Screening films with (10-10) faces by ionisation energy

There are 9 films with (10-10) faces to choose from, and the aim is an ionisation energy of 6.488 eV, within 0.040 eV. Each candidate's ionisation energy is computed separately at the HSE06 level in VASP 6.6.1. The crystal structures had previously been relaxed with r2SCAN.

From earlier work, the band gap is available for each of the candidates, and is collected in the following table.

\begin{tabular}{lrrr}
\hline
candidate & crystal structure & film & band gap (eV) \\
\hline
GaSb(10-10) & wurtzite & 3.7 Å & 1.907 \\
ZnHgS2(10-10) & P6\_3mc & 6.8 Å & 1.936 \\
BN(10-10) & wurtzite & 6.6 Å & 5.561 \\
KSnAs(10-10) & P6\_3mc & 7.1 Å & 0.785 \\
MgPb3S4(10-10) & R-3m & 5.8 Å & 0.926 \\
CdSe(10-10) & wurtzite & 15.2 Å & 1.916 \\
SiC(10-10) & wurtzite & 13.3 Å, H-capped & 3.572 \\
AlAs(10-10) & wurtzite & 10.4 Å & 2.260 \\
InN(10-10) & wurtzite & 15.3 Å & 0.820 \\
\hline
\end{tabular}

Earlier results for films with (10-10) faces show that those with a larger band gap mostly have a higher ionisation energy, and this guides the choice of candidate.

We begin with SiC(10-10), which gives 5.541 eV.

The value lies below the target, and BN(10-10), whose band gap of 5.561 eV is larger, is tried next. The result is 6.482 eV.

The target of 6.488 eV is matched to within the tolerance, and the search among the crystals stops here.